## The biaxial strain in the (001) plane that gives ZnTe (zinc blende) a chosen volume per atom

Here, PBE calculations in VASP locate the biaxial strain in the (001) plane that gives ZnTe (zinc blende) a volume per atom of 29.208 Å³ to within 0.030 Å³. Only the settings -1, -0.5, 0, +0.5 and +1 % are available for this search.

The search begins at 0 %, which yields 29.503 Å³. The current value is too high. It is known that stretching a crystal usually gives it more volume. This points the search to -0.5 %, and the run there gives 29.369 Å³.

A straight line through the two latest results meets the target near -1.10 %. The closest available setting is -1 %, which gives 29.228 Å³. The value falls within the tolerance of the target, which ends the search.